This section seeks the biaxial strain in the (100) plane for which Ga2PN (Pm) attains a volume per atom of 15.615 Å³, allowing a deviation of 0.040 Å³. The volume per atom is calculated with PBEsol using VASP. Runs were possible at -2, -1, 0, +1 and +2 % only, and the discussion below is confined to these settings.

The search begins at 0 %, where the result is 15.425 Å³.

At +2 %, the calculation gives 15.848 Å³. This setting was selected because the preceding value was too low and because stretching a crystal usually gives it more volume.

The straight line defined by the last two results crosses the target at roughly +0.9 %. The run at +1 %, the nearest setting, gives 15.635 Å³.

The deviation from the target is within the tolerance. The search is accordingly complete after three runs.